A target density among crystals that contain hydrogen

The aim is to find, among 9 crystals that contain hydrogen, a crystal whose density is 8.87 g/cm³ within 0.30 g/cm³. We calculate one candidate after another, using PBE in VASP.

The mean atomic mass needs no new calculation. The values for all candidates are these:

```
candidate,structure,mean atomic mass (u)
CaH3,Cu3Au type,11
BiH,Pmma,105
TiBH,Imma,20
LiReH6,P4/mmm,25
La4H,Pm-3m,111
Na4HF3,Pm-3m,19
HgH,CsCl type,101
Zr3SbH,Pm-3m,79
Ti36H,C2/m,47
```

Within crystals that contain hydrogen, earlier results show the mean atomic masses and densities mostly rising together, with a higher mean atomic mass usually meaning a higher density. This is what guides our choice.

Ti36H goes first, with a density of 4.57 g/cm³.

To bring the result up, we choose HgH, whose mean atomic mass is higher at 101 u. The calculation gives 11.51 g/cm³.

The straight line through the last two results meets the target at a mean atomic mass of about 80 u, so Zr3SbH, with 79 u, comes next. It gives 7.39 g/cm³.

The results so far and the rule that guided the search indicate that the crystal we are after should have a mean atomic mass between 79 u and 101 u. None of the untried candidates falls in that range, so the search ends here without a match. The closest result was that of Zr3SbH, at 7.39 g/cm³.